Calculations with rVV10 in the unnamed plane-wave code determine at which pressure the density of GeBi2Te2S2 (R3m) reaches 6.87 g/cm³, to within 0.01 g/cm³. No setting other than 0, 0.5, 1 and 1.5 GPa can be run.

The search starts at 0 GPa, which gives 6.62 g/cm³. The value so far is too low. Since pressure raises the density, the next run uses 1 GPa, which gives 6.79 g/cm³.

A straight line through the two latest results meets the target near 1.47 GPa, so the next run uses 1.5 GPa and gives 6.87 g/cm³. That result meets the target of 6.87 g/cm³ within the tolerance. The search stops after three runs.